This page tracks a search for the pressure that brings the volume per atom of Al2GaInSb4 (Pmm2) to 28.531 Å³ within 0.100 Å³, with each run done in UPET at the PET-OMAD-S level. Runs are only possible at the following settings: 0, 1, 2, 3 and 4 GPa.

The first run, at 4 GPa, gives 28.137 Å³. Our current value is too low. Physics points the way here: pressure lowers the volume per atom. Following that, we moved to 2 GPa and obtained 29.074 Å³. Fitting a straight line through the two most recent results gives about 3.2 GPa, and the nearest setting, 3 GPa, yields 28.583 Å³. That is close enough to the target of 28.531 Å³, and no further runs are needed.

Below, each run mentioned in the text appears once, in the same order as it was made.

| pressure (GPa) | volume per atom (Å³) |
|---|---|
| 4 | 28.137 |
| 2 | 29.074 |
| 3 | 28.583 |